**Screening films with (11-20) faces that contain phosphorus by electron affinity**

The question is which of 11 films with (11-20) faces that contain phosphorus has an electron affinity of 3.845 eV, within 0.020 eV. The electron affinity is calculated with PBE+D3(BJ) in CP2K, one candidate at a time. The input structures had been relaxed with PBE. The table below lists the band gap of each candidate. These values come from earlier calculations.

```
candidate,crystal structure,film,band gap (eV)
Al3In2As3P2(11-20),R3m,8.2 Å,1.31
GaIn4P5(11-20),R3m,6.2 Å,0.73
In2BSb2P(11-20),P3m1,8.4 Å,0.35
Al3As2P(11-20),P3m1,4.0 Å,2.10
In2AsP(11-20),R3m,8.6 Å,1.00
Al3B3PN5(11-20),–,"9 Å, P at the surface",1.71
AlInAsP(11-20),R3m,10.3 Å,0.93
Al4GaP5(11-20),R3m,7.8 Å,1.41
AlGaPN(11-20),R3m,7.1 Å,0.98
Al2AsP(11-20),R3m,7.9 Å,1.32
Al2Ga3As3P2(11-20),R3m,8.0 Å,1.15
```

For films with (11-20) faces that contain phosphorus, earlier data link band gap and electron affinity in opposite directions. A larger band gap mostly comes with a smaller electron affinity. The search follows this link. The search starts with Al2Ga3As3P2(11-20). The result is 4.092 eV. The value is too high. The next crystal, Al4GaP5(11-20), has a larger band gap of 1.41 eV. The result is 4.361 eV. The result for Al4GaP5(11-20) moved away from the target, against the rule of thumb. So the band gap is not all that counts. The search goes on. Result above target. Next candidate Al3As2P(11-20), whose band gap of 2.10 eV is larger. It gives 3.840 eV. Al3As2P(11-20) meets the target with 3.840 eV.